Here we go through 12 crystals that contain scandium, calculating the volume per atom of one at a time with LAK in VASP 6.6.1, until one reaches 11.5 Å³ within 0.4 Å³.

We already know the mean atomic mass of all candidates. It is listed here.

```
candidate,structure,mean atomic mass (u)
YScIn2N4,Cm,52.44
MgScSe2I,I-4m2,70.82
LuScF6,P2/m,41.74
Sc2InN3,P-3m1,41.13
Sc3InB,Pm-3m,52.10
ScRuGe,P-62m,72.89
ScTaPb2O6,Amm2,73.63
ScTaO4,P2_1,48.32
ScAlIn2N4,Cm,44.70
Sc2AlInN4,Cmmm,35.97
Sc2Al2InN5,R-3m,32.87
Y2ScInN4,I-4m2,49.20
```

Earlier work on crystals that contain scandium shows that their volumes per atom mostly grow with their mean atomic masses, so the mean atomic mass of a candidate is a fair guide to its volume per atom. For MgScSe2I, the first candidate, the volume per atom is 30.5 Å³. The result is above the target. Next is Sc2Al2InN5, with a lower mean atomic mass of 32.87 u, which gives 10.6 Å³. A linear estimate from the last two results places the target near a mean atomic mass of 34.59 u. The closest remaining candidate is Sc2AlInN4, with 35.97 u. It gives 11.2 Å³. The search ends here, since this crystal is the one sought.